# Selecting among crystals of space group Pmmm that contain palladium by degree of spin polarisation near the Fermi level

The task is to find which of 11 crystals of space group Pmmm that contain palladium has a degree of spin polarisation near the Fermi level of 56.8 %, within 2.0 %. The degree of spin polarisation near the Fermi level is computed with PBE in Quantum ESPRESSO 7.5, one candidate at a time.

Each candidate's mean atomic mass is known beforehand and appears in the table below.

```
candidate    mean atomic mass (u)
NiPdPt2                    138.82
MnPd2Ru                     92.21
MnZnPd2                     83.29
CoNiPdRu                    81.28
MnFeNiPd                    68.97
FeCoNiPd                    69.97
Ni7Pd                       64.66
Mn2Fe2Ni3Pd                 63.01
MnFePd5Pt                  104.75
FeNiPdIr                   103.29
MnCuPd2                     82.83
```

We rely on a trend seen earlier for crystals of space group Pmmm that contain palladium: where the mean atomic mass is higher, the degree of spin polarisation near the Fermi level is mostly lower. This helps decide which candidate comes next.

First up is MnCuPd2, with a calculated degree of spin polarisation near the Fermi level of 14.1 %. That is below the target, so the next candidate should have a lower mean atomic mass: Mn2Fe2Ni3Pd, whose mean atomic mass is 63.01 u. It gives 55.8 %. This is close enough to the target, and the search among the candidates ends here after two runs.